Search over strain along [1-100] under uniaxial stress for a set uniaxial stress of AlGaInSb3 (P3m1)

The question is which strain along [1-100] under uniaxial stress brings the uniaxial stress of AlGaInSb3 (P3m1) to −0.626 GPa, within 0.100 GPa. Calculations with PBEsol in Quantum ESPRESSO 7.5 answer it. Runs are possible only at -2, -1, +1 and +2 %.

The first run, at +2 %, gives 1.281 GPa.

So far the result is too high. Since more stretching needs more tensile stress, the next setting is −1 %. It gave −0.586 GPa. This meets the target of −0.626 GPa within the tolerance. The search stops after two runs.